The question is which share of Al replaced by In gives Al2Ga2Sb3As (R3m) a lattice parameter c of 43.402 Å, to within 0.050 Å, and it is answered by PET-OMat-S calculations in UPET 0.3.1. Calculations are available only at 0, 16.7, 66.7, 83.3 and 100 %, so the answer has to be chosen from among these settings.

Starting at 83.3 %, the result is 43.509 Å.

The value is above the target, but one run alone does not show the direction, so we try 16.7 % next and obtain 42.527 Å.

With the target between the values at 16.7 % and 83.3 %, a run at 66.7 % in between is the natural next step. It yields 43.280 Å.

No available setting meets the tolerance. The settings 66.7 % and 83.3 % are neighbours and their results bracket 43.402 Å, but both miss it by too much. The best we can offer is 83.3 %, which gives 43.509 Å, while linear interpolation between the two places the target at roughly 76 %.

The following table gathers the runs from the steps above, kept in the sequence in which they were made.

\begin{tabular}{lr}
\hline
share replaced (\%) & c (Å) \\
\hline
83.3 & 43.509 \\
16.7 & 42.527 \\
66.7 & 43.280 \\
\hline
\end{tabular}